Goal of this workflow: a density of 4.299 g/cm³ (within 0.010 g/cm³) for VSnS4 (P2/m), reached by adjusting the biaxial strain in the (100) plane. Each run is a PBE+D3(BJ) calculation in GPAW. Only the following settings are available for runs: -3, -1.5, 0, +1.5 and +3 %.

To begin, we calculate at 0 %. The result is 4.231 g/cm³. Running -3 % next gives 4.349 g/cm³. This setting was chosen because the value was too low and stretching a crystal usually lowers its density. Going by a straight line through the two latest results, the target should be at roughly -1.7 %. So we take -1.5 %, the nearest available, and obtain 4.293 g/cm³. The result falls within the tolerance, which completes the search.